The target was a density of 5.13 g/cm³, within 0.20 g/cm³, among 11 crystals that contain oxygen. Each candidate was calculated separately with r2SCAN+D3(BJ) in VASP 6.6.1. The mean atomic mass was already known for every candidate, as listed below.

| candidate | structure | mean atomic mass (u) |
|---|---|---|
| Zn3Cu2Cl2O4 | I4/mmm | 42 |
| Bi2BrClO2 | P4mm | 94 |
| Mg3H4O5 | P-3m1 | 13 |
| ZnSn5O6 | Pmm2 | 63 |
| TeCO | R3m | 52 |
| MgSn3O4 | I4mm | 56 |
| K3NaTeSeO6 | P3 | 37 |
| Al2O3 | C2/m | 20 |
| SrSnO3 | I4/mcm | 51 |
| Hg2MoO4 | P2_1/c | 80 |
| NbAuSe2O7 | Cmcm | 51 |

In earlier results for crystals that contain oxygen, those with a higher mean atomic mass had mostly shown a higher density. The candidates were selected on this basis.

The search started with Bi2BrClO2, for which the result was 7.92 g/cm³.

Since the value was above the target, the search moved to a lower mean atomic mass with TeCO, at 52 u, which gave 3.19 g/cm³.

From the last two results, a straight line gave a mean atomic mass of roughly 69 u for the target. ZnSn5O6, with 63 u, was nearest among those left and gave 6.10 g/cm³.

A linear estimate through the last two results suggested a mean atomic mass near 59 u. The nearest remaining candidate, MgSn3O4 at 56 u, yielded 5.49 g/cm³.

After four runs, the search was closed with no crystal found. The guiding rule and the earlier results placed the mean atomic mass of the wanted crystal between 52 u and 56 u. No candidate left to try lay in this interval. The nearest value obtained was 5.49 g/cm³, for MgSn3O4.